This section identifies which of 9 crystals that contain strontium has a volume per atom of 31.5 Å³, within 0.6 Å³. The volume per atom is calculated for one candidate at a time with PBE in VASP.

The candidates and their previously known mean atomic mass are as follows.

```json
[
  {"candidate": "Sr4ZrPt (I4_1/amd)", "mean atomic mass (u)": 106.1},
  {"candidate": "SrYN (P4_2/mmc)", "mean atomic mass (u)": 63.5},
  {"candidate": "Sr2P (P4/nmm)", "mean atomic mass (u)": 68.7},
  {"candidate": "Sr2MgAl3 (P6_3/mmc)", "mean atomic mass (u)": 46.7},
  {"candidate": "Sr2TeO (P4/mmm)", "mean atomic mass (u)": 79.7},
  {"candidate": "SrLi2GaS4 (I-42m)", "mean atomic mass (u)": 37.4},
  {"candidate": "Sr2C (R-3m)", "mean atomic mass (u)": 62.4},
  {"candidate": "SrCl2 (P6/mmm)", "mean atomic mass (u)": 52.8},
  {"candidate": "SrHgN (P4/mmm)", "mean atomic mass (u)": 100.7}
]
```

For crystals that contain strontium, previous results show a larger volume per atom in most cases where the mean atomic mass is higher. This relation directs the search. The initial calculation, for Sr4ZrPt, yields 49.5 Å³. Since the result is too high, SrCl2 is chosen next for its lower mean atomic mass (52.8 u). Its calculation yields 26.6 Å³. The last two results, taken on a straight line, point to a mean atomic mass of about 64.2 u. The closest remaining crystal, SrYN with 63.5 u, gives 26.2 Å³. The calculation for SrYN contradicts the rule of thumb, moving the result away from the target. Other factors besides the mean atomic mass play a role, and the search continues. As the result falls short of the target, the next candidate has a higher mean atomic mass. This is Sr2P, at 68.7 u, which gives 31.2 Å³. This meets the target: Sr2P gives 31.2 Å³. The search took four runs.